# Adjusting biaxial strain in the (001) plane to reach a set strain normal to the plane for W3Si5Ge (Imm2)

Search over the biaxial strain in the (001) plane for W3Si5Ge (Imm2), target strain normal to the plane 0.6 %, tolerance 0.1 %. Method PET-MAD-S 1.6, program UPET. The calculations can be done at -1.6, -0.8, +0.8 and +1.6 % and at no other settings.

Starting at +1.6 %, the result is -0.6 %. With the value too low, +0.8 % is taken next, since a crystal that is stretched in a plane usually gets thinner across it. Obtained: -0.3 %. From a linear estimate through the last two points, the target lies at about -1.60 %. The nearest setting available is -1.6 %, which gives 0.6 %. That meets the target 0.6 % within tolerance. Search stopped after three runs.